# Minimum optical phonon frequency as a selection criterion for crystals of the WC type

Calculations with PBE in VASP are carried out on 13 crystals of the WC type, one at a time, to find one with a minimum optical phonon frequency of 321.9 cm⁻¹, within 20.0 cm⁻¹.

Earlier calculations provide the mean nearest-neighbour distance for every candidate, as summarised in the following table.

| candidate | mean nearest-neighbour distance (Å) |
|---|---|
| CuIr | 2.669 |
| HfAl | 2.994 |
| YZr | 3.338 |
| AlCu | 2.600 |
| MoP | 2.460 |
| HfGa | 2.932 |
| TaAl | 2.871 |
| TaN | 2.238 |
| InCd | 3.265 |
| MgZr | 3.055 |
| TaP | 2.541 |
| NbP | 2.545 |
| MoC | 2.199 |

The selection of candidates is guided by earlier results for crystals of the WC type, in which a larger mean nearest-neighbour distance mostly goes with a lower minimum optical phonon frequency.

The first candidate is TaAl, whose minimum optical phonon frequency comes out as 168.7 cm⁻¹. This is too low, so a crystal with a smaller mean nearest-neighbour distance is chosen next: TaP, with a mean nearest-neighbour distance of 2.541 Å. It gives 330.3 cm⁻¹. The value agrees with the target of 321.9 cm⁻¹ within the tolerance, so this crystal is the one being looked for.